## The Young's modulus of crystals that contain caesium and a search for a chosen value

Among 13 crystals that contain caesium, I searched for the one whose Young's modulus is 48.73 GPa, with a tolerance of 2.00 GPa. I calculated the Young's modulus for each candidate in turn using PET-OMat-S in UPET. I started from earlier calculations of the mean nearest-neighbour distance, which I collected for all candidates in this table:

```
candidate	structure	mean nearest-neighbour distance (Å)
CsSnBrCl2	P4/mmm	3.076
Cs5Sr2Bi3	I4/mmm	3.837
CsMnF3	cubic perovskite	2.380
Cs3RbAu7Sn2	R3m	3.003
Cs2AlAgBr6	Fm-3m	2.854
CsK3Cl4	R-3m	3.250
CsLiBrCl	P4/nmm	2.725
CsK3Ag2Bi2	Pm	3.282
Cs4PBr	R-3m	3.563
CsYAg8	C2/m	2.914
Cs5AgSe3	P-62m	3.203
Cs2BaZrS4	P-3m1	3.004
Cs2ZrZn3F12	R-3m	2.138
```

My choice was guided by a trend in earlier results for crystals that contain caesium: those with a larger mean nearest-neighbour distance mostly have a lower Young's modulus.

For Cs4PBr, the first candidate, I got a Young's modulus of 9.09 GPa. Because the result was too low, I looked for a smaller mean nearest-neighbour distance and chose CsLiBrCl at 2.725 Å. I got 16.30 GPa. The value was too low. I therefore picked Cs2ZrZn3F12, with a smaller mean nearest-neighbour distance of 2.138 Å, and got 48.42 GPa. This crystal is the one I was looking for, so the search ended there.